The task is to find, among 8 crystals of space group Cm that contain phosphorus, one with a formation energy of -0.26 eV/atom within 0.02 eV/atom. The formation energy is calculated with PET-OMAD-S in UPET 0.3.1, candidate by candidate. The table lists the volume per atom of each candidate as obtained in earlier calculations.

| candidate | volume per atom (Å³) |
|---|---|
| Al6AsP5 | 20.84 |
| B4PN3 | 7.27 |
| Al4Sb3P | 26.67 |
| InB4P5 | 13.59 |
| In4As2PN | 23.92 |
| AlGaPN | 14.96 |
| In4AsP3 | 26.08 |
| AlIn5As2P4 | 25.37 |

In earlier results for crystals of space group Cm that contain phosphorus, the formation energy is mostly higher where the volume per atom is larger. This is used to pick candidates.

1. Al6AsP5 comes first and gives -0.54 eV/atom.
2. The result is below the target, so the next candidate has a larger volume per atom. Al4Sb3P, at 26.67 Å³, gives -0.18 eV/atom.
3. A straight line through the last two results meets the target at a volume per atom of about 25.37 Å³, so we calculate AlIn5As2P4, the nearest remaining at 25.37 Å³, and get -0.25 eV/atom.

The target of -0.26 eV/atom is met, and the search ends with this crystal.